Runs in VASP 6.6.1 with PBEsol are used to find the strain along [100] under uniaxial stress at which the transverse strain of HfSnS4 (Cmmm) comes to −0.10 %, to within 0.02 %. The choice is restricted to -1.5, -0.75, +0.75 and +1.5 %.

The search begins at −0.75 %, which gives 0.11 %.

+0.75 % is tried next because the value so far is too high and a crystal that is stretched in one direction usually shrinks across it. The result is −0.10 %.

The result is within the tolerance. The search is complete after two runs.